The mean nearest-neighbour distance of BaSrZr2O6 (P4/mmm) as a function of pressure

For BaSrZr2O6 (P4/mmm), we seek the pressure that brings the mean nearest-neighbour distance to 2.205 Å, allowing a deviation of 0.002 Å. The values come from VASP 6.6.1 calculations with LDA. Calculations are available at 0, 3, 6 and 12 GPa and at no other settings.

A first calculation is made at 0 GPa and returns 2.227 Å. With the current result too high, the next step follows from the fact that pressure usually brings the atoms closer together. That step is 6 GPa, and its value is 2.204 Å. With this result inside the tolerance, the search stops here, having taken two runs.